Among 14 crystals of three elements, we look for one whose electronic permittivity is 6.008, allowing 0.100. Each candidate's electronic permittivity is calculated in turn using LDA in Quantum ESPRESSO. Before these calculations, the structures were relaxed with r2SCAN, which is not the method used for the values themselves.

For reference, the table lists the minimum direct gap of each candidate, taken from earlier calculations.

<table>
<tr><th>candidate</th><th>structure</th><th>minimum direct gap (eV)</th></tr>
<tr><td>KNbO3</td><td>P4mm</td><td>2.422</td></tr>
<tr><td>BaTiO3</td><td>P4mm</td><td>2.246</td></tr>
<tr><td>ZrHfO4</td><td>P-4m2</td><td>4.315</td></tr>
<tr><td>Li2HfF6</td><td>P-31m</td><td>7.659</td></tr>
<tr><td>KTaO3</td><td>R-3</td><td>4.659</td></tr>
<tr><td>KNbO3</td><td>R3m</td><td>3.187</td></tr>
<tr><td>HfPbO3</td><td>R3m</td><td>2.999</td></tr>
<tr><td>Ba2SrO3</td><td>Cmcm</td><td>2.594</td></tr>
<tr><td>AlCuO2</td><td>P6_3/mmc</td><td>2.494</td></tr>
<tr><td>CsNbO3</td><td>P4mm</td><td>2.483</td></tr>
<tr><td>KTaO3</td><td>cubic perovskite</td><td>2.700</td></tr>
<tr><td>Sr2TiO4</td><td>I4/mmm</td><td>2.114</td></tr>
<tr><td>AlPO4</td><td>I-4</td><td>5.685</td></tr>
<tr><td>BaZrO3</td><td>cubic perovskite</td><td>3.316</td></tr>
</table>

For crystals of three elements, earlier results indicate that the minimum direct gap and the electronic permittivity mostly move in opposite directions, with a larger minimum direct gap going with a lower electronic permittivity. We let this guide the search.

The first candidate is KTaO3 (cubic perovskite), whose electronic permittivity comes out at 5.524. As this falls short, the next choice is BaTiO3, whose minimum direct gap of 2.246 eV is smaller, and its result is 6.066. This crystal satisfies the target of 6.008, which ends the search.